### The volume per atom of crystals that contain fluorine: locating a target value

The task is to find, among 14 crystals that contain fluorine, a crystal whose volume per atom is 20.7 Å³. A deviation of 0.7 Å³ is allowed. The calculations use PET-OMAD-S in UPET, one crystal after another.

We start from the mean atomic mass, which is known for all candidates:

```
candidate          mean atomic mass (u)
SrPbF4 (P4/mmm)                   61.80
K2BrF (P4/mmm)                    44.27
ScZn2Se3F (P-6m2)                 61.66
Cs2InTlF6 (Fm-3m)                 69.90
BaF2 (Pnma)                       58.44
BaAlBO3F2 (P-62c)                 32.64
BiF3 (Fm-3m)                      66.49
Mg3ZnF8 (Immm)                    24.19
SbF3 (Fm-3m)                      44.69
AsF3 (Fm-3m)                      32.98
Cs4ClF3 (Pm-3m)                   78.01
AlInF6 (R-3)                      31.97
Na2LiTlF6 (Fm-3m)                 37.13
Cs2NaInF6 (Fm-3m)                 51.76
```

To choose, we look at earlier results for crystals that contain fluorine. There, a larger volume per atom mostly goes with a higher mean atomic mass.

For Na2LiTlF6, the first candidate, we get 13.9 Å³. This is too low. So we pick a crystal with a higher mean atomic mass: Cs2NaInF6, with 51.76 u. It gives 17.5 Å³. A straight line through the last two results puts the target at a mean atomic mass of about 64.76 u. Of the crystals left, BiF3 comes nearest, with 66.49 u. It gives 11.5 Å³. The value for BiF3 went away from the target. The mean atomic mass is clearly not the only factor. The search continues. We are too low. A crystal with a higher mean atomic mass should help. Cs4ClF3 has 78.01 u and gives 31.2 Å³. By a linear estimate, the target needs a mean atomic mass of about 71.87 u. The nearest crystal left is Cs2InTlF6, with 69.90 u. Its value is 20.9 Å³. The search ends here, since this crystal is the one we looked for.